Which of 10 crystals that contain cobalt reaches a formation energy of −0.4907 eV/atom, within 0.0300 eV/atom? To answer this, the formation energy is computed with PBEsol in VASP 6.6.1 for one candidate at a time. For each candidate, the mean nearest-neighbour distance is known from previous calculations. The values are as follows.

```json
[
  {"candidate": "Co3Pd3PtW", "structure": "P-4m2", "mean nearest-neighbour distance (Å)": 2.580},
  {"candidate": "CoCu2S4", "structure": "Imma", "mean nearest-neighbour distance (Å)": 2.234},
  {"candidate": "CdCo2SiO6", "structure": "P-3m1", "mean nearest-neighbour distance (Å)": 1.876},
  {"candidate": "Co2NiRuSi8", "structure": "R3m", "mean nearest-neighbour distance (Å)": 2.298},
  {"candidate": "CoNi2PdPt", "structure": "Pc", "mean nearest-neighbour distance (Å)": 2.524},
  {"candidate": "Co2Ni2RuSi10", "structure": "R3m", "mean nearest-neighbour distance (Å)": 2.303},
  {"candidate": "Fe3Co5", "structure": "Pm", "mean nearest-neighbour distance (Å)": 2.396},
  {"candidate": "Mn2CoNi12Pt", "structure": "I4/mmm", "mean nearest-neighbour distance (Å)": 2.464},
  {"candidate": "AlCo2Si2", "structure": "P-3m1", "mean nearest-neighbour distance (Å)": 2.272},
  {"candidate": "FeCo2Ni5", "structure": "Pm", "mean nearest-neighbour distance (Å)": 2.440}
]
```

Since, among crystals that contain cobalt, the formation energy has mostly been higher where the mean nearest-neighbour distance is larger, the workflow takes this into account when choosing the next candidate.

The first candidate is CoNi2PdPt, whose formation energy comes out as 0.0314 eV/atom. This is too high, so the next candidate should have a smaller mean nearest-neighbour distance. The choice is AlCo2Si2, whose mean nearest-neighbour distance is 2.272 Å, and it gives −0.6246 eV/atom. From the last two points, a linear estimate suggests a mean nearest-neighbour distance of roughly 2.323 Å. The candidate nearest to this is Co2Ni2RuSi10, with 2.303 Å, and its result is −0.5053 eV/atom. The result matches the target of −0.4907 eV/atom within the tolerance, so the search stops with this crystal.